Which of the crystals that contain gold has the wanted density

Below, 12 crystals that contain gold are examined one at a time until one has a density within 0.40 g/cm³ of 8.77 g/cm³. Each density is calculated with PBEsol in the unnamed code.

The following table lists the known mean atomic mass of each candidate.

\begin{tabular}{lrr}
\hline
candidate & structure & mean atomic mass (u) \\
\hline
AlGaAu & half-Heusler & 97.89 \\
AgAu2Pd2Pt & Amm2 & 151.62 \\
Nb3Au & Cmmm & 118.92 \\
In2AgAuS4 & I-4 & 82.84 \\
AlAu2 & P6\_3/mmc & 140.31 \\
Ag3Au & Fm-3m & 130.15 \\
Au2HgSiTe4 & I-42m & 141.63 \\
In3Ag4Au & P-6m2 & 121.61 \\
NiAuSn & I4/mmm & 124.79 \\
La3Au4Sn4 & Immm & 152.68 \\
ZnAu2SiS4 & Pmn2\_1 & 76.96 \\
AlAu5 & P-62m & 168.64 \\
\hline
\end{tabular}

In earlier results for crystals that contain gold, the density was mostly higher when the mean atomic mass was higher. The next candidate is chosen with this in mind. The first candidate is NiAuSn, whose density comes out at 12.22 g/cm³. The value is too high, which points to a lower mean atomic mass. The next choice, AlGaAu at 97.89 u, yields 8.93 g/cm³. That matches the target of 8.77 g/cm³, so this crystal is the one sought.